# Share of Sc replaced by Al required for a given band gap of ScN (rock salt)

Calculations with PBE in Quantum ESPRESSO determine which share of Sc replaced by Al brings the band gap of ScN (rock salt) to 4.22 eV, within 0.20 eV. For this search, runs are limited to 0, 25, 50, 75 and 100 %.

The search starts at 25 %, which gives 0.44 eV.
The result falls short of the target, and one run gives no direction. The second run, at 0 %, yields 0.00 eV.
Since the result moved away from the target, the search turns to 50 %. It gives 0.75 eV.
Continuing in the same direction, the next run is at 75 %. It gives 2.13 eV.
The value approached the target but did not reach it. The next setting, 100 %, lies further on and gives 4.33 eV.
This is within the tolerance of the target, and the search stops after five runs.
Interpolation between the runs places an exact value of 4.22 eV at about 98.8 %.